For GaN (zinc blende), I'm looking for the biaxial strain in the (001) plane that gives a minimum direct gap of 1.79 eV ± 0.01 eV, using PBEsol in VASP 6.6.1. Calculations were possible at -2.4, -1.2, 0, +1.2 and +2.4 %, and at no other settings.

At 0 % the result is 1.73 eV. That's too low, and one run doesn't show which way to go, so the next is at +2.4 %. It gives 1.45 eV.

That step went the wrong way. Trying -1.2 % on the other side gives 1.76 eV. Still short of the target in the right direction, so I continued to -2.4 % and got 1.79 eV. Close enough to the target of 1.79 eV. Done after four runs.